Screening crystals of space group F-43m that contain tungsten by maximum zone-centre phonon frequency without LO shift

We search 10 crystals of space group F-43m that contain tungsten for one with a maximum zone-centre phonon frequency without LO shift of 363.12 cm⁻¹, within 20.00 cm⁻¹. One candidate at a time is calculated with PET-OMat-S in UPET. The mean atomic mass is known for all candidates and is given below.

```
candidate	mean atomic mass (u)
Co4WMo	85.92
TiNiRuW	97.87
TaNbW2	160.38
TiNiCuW	88.49
RbSrLaWO6	59.18
TiIrWMo	129.97
NbCo4W	85.41
TiNiWMo	96.59
TiRh4W	107.22
KNbZnWO6	47.72
```

To decide which candidate to try, we use what is known about crystals of space group F-43m that contain tungsten. Earlier results show that those with a higher mean atomic mass mostly have a lower maximum zone-centre phonon frequency without LO shift. First, TaNbW2 is calculated. The result is a maximum zone-centre phonon frequency without LO shift of 223.94 cm⁻¹. Too low. Following the rule of thumb, we pick TiRh4W, with a lower mean atomic mass of 107.22 u. The result is 365.41 cm⁻¹. The value is within the tolerance. This crystal is therefore the one sought, and the search ends after two runs.